**Volume per atom of Ge4Sn (C2/m) as a function of share of Ge replaced by Si**

Sought: the share of Ge replaced by Si that gives Ge4Sn (C2/m) a volume per atom of 25.23 Å³ ± 0.08 Å³. Method: MACE-MPA-0. Program: MACE. Calculations are available only at 0, 12.5, 50, 87.5 and 100 %.

At 12.5 %, the calculation yields 25.07 Å³. The value falls short of the target. One run does not show which way to go, so the next is at 50 %, giving 24.04 Å³. Wrong direction. Reversing to 0 % yields 25.47 Å³. The search ends without a match. Settings 0 % and 12.5 % are neighbours and their results enclose 25.23 Å³, yet both fall outside the tolerance. Closest: 12.5 %, 25.07 Å³. Interpolated setting for the target: about 7 %.